**Finding the strain along [010] under uniaxial stress at which TiSi2O6 (C2) reaches a chosen effective hole mass**

The aim here is to find the strain along [010] under uniaxial stress at which the effective hole mass of TiSi2O6 (C2) reaches 2.707 mₑ, within 0.009 mₑ. This is done with calculations using PBEsol in ABINIT. It should be kept in mind that runs are possible only at 0, +1.2, +2.4 and +3.6 %.

Starting at +2.4 %, the calculated value is 2.651 mₑ. This is too low, and one run alone does not show which way to go, so a second run is made at 0 %. It gives 2.732 mₑ. The last two results suggest, using a straight line, that the target lies at about +0.7 %. The run at +1.2 %, the nearest available setting, gives 2.706 mₑ. This meets the target of 2.707 mₑ within the tolerance, and the search ends.